# Picking a crystal by its volume per atom from crystals of space group P6/mmm

Suppose we need a volume per atom of 14.9 Å³, within 0.6 Å³, and have 9 crystals of space group P6/mmm to choose from. Using PBE in the unnamed plane-wave code, we calculate the volume per atom of one candidate after another. We already have the mean atomic mass for all of them, as listed below.

```
candidate  mean atomic mass (u)
ZnBe4Se                    30.1
Ni3N2                      40.8
ZnSe5                      76.7
Sn3TeO2                    86.0
MgB2Te4                    79.5
Ga2BAs3                    62.5
PtB10                      27.6
PtH5                       33.4
Ru2Si2N                    54.5
```

Among crystals of space group P6/mmm, a higher mean atomic mass mostly goes with a larger volume per atom, according to earlier results. This helps us choose.

First comes ZnSe5: 21.3 Å³. Since the value is too high, the next candidate has a lower mean atomic mass: Ru2Si2N with 54.5 u, giving 14.9 Å³. This crystal meets the target within the tolerance, and the search ends after two runs.